The aim is to find, among 10 crystals of space group P4/mmm, one with a Debye temperature of 281.4 K to within 10.0 K. Each candidate was calculated in turn with MACE-MPA-0 in MACE. The mean atomic mass is already known for each candidate:

```
candidate   mean atomic mass (u)
Gd4BiSbO4                 102.37
CoNi6Pt                    75.77
Ba2TaAsO6                  62.65
Ta5Mo3                    149.07
Mg4PbBi2P2                 87.15
Sr2CaPbO                   87.70
La2PN                      80.70
CsNaNb2O6                  43.77
TiAl2Ru3                   67.51
Sr2ScTaO6                  49.71
```

Among earlier results for crystals of space group P4/mmm, those with a higher mean atomic mass mostly have a lower Debye temperature, which guides the choice here.

We began with TiAl2Ru3, which gives 525.6 K.

Above the target, hence a higher mean atomic mass: Gd4BiSbO4, with 102.37 u, gives 242.4 K.

Linearly, the target should lie at a mean atomic mass of about 97.57 u. The nearest remaining crystal is Sr2CaPbO (87.70 u), which gives 276.8 K.

So this is the one, and the search is complete after three runs.